At which biaxial strain in the (001) plane does the density of Ba2TiSnO6 (P4/mmm) come to 6.86 g/cm³, within 0.01 g/cm³? This is determined here with LDA calculations carried out in SIESTA. Runs can be carried out only at -0.5, 0, +0.5 and +1 %, so the answer has to be found among these settings.

The first calculation, at 0 %, gives 6.83 g/cm³.

Stretching a crystal usually lowers its density, as is known from physics. With the current value too low, this fixes the side on which the next setting lies, and -0.5 % was therefore run. Its result was 6.88 g/cm³. The search ends without a setting that meets the target of 6.86 g/cm³. It lies between the results of -0.5 % and 0 %, two neighbouring settings, and neither is close enough. The nearer one is -0.5 %, which gives 6.88 g/cm³. Joining the two results by a straight line, one would expect to reach the target at about -0.30 %.